We want the pressure at which the minimum direct gap of BeSe (zinc blende) reaches 4.640 eV, within 0.030 eV. PBEsol calculations in Elk answer this. Only a fixed set of settings is available: 0, 4, 8 and 12 GPa.

The search starts at 0 GPa, with a result of 4.287 eV. With the first run placed at the extreme end of the range and its result too low, the search could only move in one direction. 4 GPa was therefore tried next, giving 4.629 eV. That is close enough to 4.640 eV, and we stop here after two runs.